The question for FeCoNiPt (Pmmm) is at which pressure its density reaches 12.23 g/cm³, within 0.02 g/cm³. We answer it with MACE-MPA-0 calculations in MACE. We can run the calculations at 0, 1.5, 3, 4.5 and 6 GPa and at no other settings.

Our first run is at 4.5 GPa. It comes out at 12.39 g/cm³. So far the result is too high. We know that pressure raises the density, so that points to 3 GPa as the next setting. It gives 12.31 g/cm³. From the last two runs, a linear estimate lands at about 1.5 GPa. The closest setting we can use is 1.5 GPa. Result: 12.23 g/cm³. That is inside the tolerance, so the search stops here after three runs.